**Screening crystals that contain lanthanum for a given value of transverse speed of sound**

The task is to find, among 13 crystals that contain lanthanum, a crystal whose transverse speed of sound lies within 0.08 km/s of 3.89 km/s. Candidates are calculated one after the other with MACE-MPA-0 in MACE. The table below gives the known mean atomic mass of each candidate.

```
candidate	structure	mean atomic mass (u)
LaSeO	Cmce	77.96
La2AgIrSb2	R3m	136.91
K2La2Si3O10	I4/mmm	35.31
LaY2N3	P-3m1	59.79
LaScTa2O8	P2	56.15
La3AlN	Pm-3m	91.54
KLaTiRuO6	P4/mmm	42.29
La2Br3Cl3	P-3	77.99
LiLaSn2O6	P4/mmm	47.93
LaV2AgO6	P4/mmm	44.47
LaRu2SbO6	R3	55.88
LaYRu4P4	C2/m	75.60
La4BiSbO4	P4/nmm	95.04
```

Since earlier results for crystals that contain lanthanum show that those with a higher mean atomic mass mostly have a lower transverse speed of sound, the mean atomic mass of each candidate offered a guide to where its transverse speed of sound would lie.

The first candidate is LaScTa2O8, and its transverse speed of sound comes out as 2.45 km/s. The result is too low. Turning to a lower mean atomic mass, the next candidate is K2La2Si3O10 (35.31 u), which gives 3.87 km/s. The target of 3.89 km/s is met by K2La2Si3O10, with 3.87 km/s, after two runs.